At which strain along [111] under uniaxial stress does Hf4CoIr3Sb4 (P-43m) reach a density of 12.25 g/cm³, within 0.01 g/cm³? We settle this with MACE-MPA-0 calculations done in MACE. The setup allows runs at -3, -1.5, 0, +1.5 and +3 % only, and nothing in between.

Our first calculation was done at -1.5 %. It gives 12.46 g/cm³. Our current value was too high. Physics helps here: stretching a crystal usually lowers its density. That fixes the side of the next setting, +1.5 %, and the run there gave 12.33 g/cm³. A straight line through the last two runs reaches the target at about +3.3 %. The nearest setting available is +3 %, and it gives 12.25 g/cm³. This result is inside the tolerance, so the search is complete.